The question was at which shear strain between [010] and [001] the mean nearest-neighbour distance of Ta3Al5 (Pmmm) reaches 2.7558 Å, within 0.0004 Å. I answered it with r2SCAN calculations in VASP. Only 0, +1.5, +3 and +4.5 % are available as settings for these runs.

The run at +4.5 % came first, with 2.7502 Å. After the first result came back too low at an end of the range, the search could only go one way. +3 % was next in line and returned 2.7537 Å. The last two runs, joined by a straight line, point to roughly +2.1 %. I used +1.5 %, the closest available, and it gave 2.7559 Å. This lands close enough to the target of 2.7558 Å, and the search ended after three runs.